We want to find the shear strain between [11-20] and [1-100] at which Ti (hcp) has a mean nearest-neighbour distance of 2.8567 Å, give or take 0.0010 Å. To find it, we run TM calculations in VASP 6.6.1. The available settings are limited to 0, +1.5, +3 and +4.5 %.

At 0 %, the first calculation yields 2.8646 Å. The first run already used a setting at one end of the range, and its result came out too high. That leaves only the settings on one side, so the next run uses +1.5 %, which gives 2.8566 Å. The result falls within the tolerance, so the search is finished after two runs. By interpolation between the runs, the setting for exactly 2.8567 Å is close to +1.48 %.